This search goes through 12 films with (11-20) faces that contain antimony looking for a work function of 3.7 eV (tolerance 0.1 eV). Each candidate is calculated on its own, using PBEsol in VASP 6.6.1. From earlier calculations we already know the mean nearest-neighbour distance for every candidate. Here they are:

| candidate | crystal structure | film | mean nearest-neighbour distance (Å) |
|---|---|---|---|
| Sb(11-20) | – | 11 Å, Sb at the surface | 2.8403 |
| In3Sb2As(11-20) | P-3m1 | 6.2 Å | 2.8696 |
| PtSb2(11-20) | P-3m1 | 9.8 Å | 2.6292 |
| Al3GaSb4(11-20) | R3m | 6.5 Å | 2.6619 |
| SrAl2InSb(11-20) | P3m1 | 6.8 Å | 2.8812 |
| Al4GaSb3P2(11-20) | R3m | 6.2 Å | 2.5001 |
| AuSbTe2(11-20) | R3m | 6.2 Å | 2.7717 |
| GaBSbAs(11-20) | R3m | 5.8 Å | 2.1954 |
| SbAs(11-20) | R3m | 18.3 Å | 2.6610 |
| MnSiSb2(11-20) | P3m1 | 4.0 Å | 2.5478 |
| AlGaSbAs(11-20) | R3m | 6.3 Å | 2.4998 |
| CdSnSb2(11-20) | P3m1 | 6.9 Å | 2.7875 |

Earlier work on films with (11-20) faces that contain antimony suggests a rule of thumb: where the mean nearest-neighbour distance is larger, the work function is mostly smaller. We follow it here.

First candidate: PtSb2(11-20), with a work function of 4.6 eV. Too high, so we chose SrAl2InSb(11-20), with a larger mean nearest-neighbour distance of 2.8812 Å. It gives 3.7 eV. So this crystal is the one the search was after. Done after two runs.